**Which biaxial strain in the (001) plane gives MnZn3 (P4/mmm) the wanted volume per atom**

I search for the biaxial strain in the (001) plane at which the volume per atom of MnZn3 (P4/mmm) comes to 12.64 Å³, accepting a deviation of 0.01 Å³. Each run is an LDA calculation in CP2K. For the calculations, I am limited to -0.8, 0, +0.8 and +1.6 %.

The first run, at +1.6 %, gives 12.82 Å³.

With the value too high, I use the fact that stretching a crystal usually gives it more volume and pick +0.8 % next. This gives 12.74 Å³.

A straight line through the last two runs reaches the target at about -0.20 %. The nearest available setting is 0 %, which gives 12.65 Å³.

This satisfies the tolerance, so no further run is needed.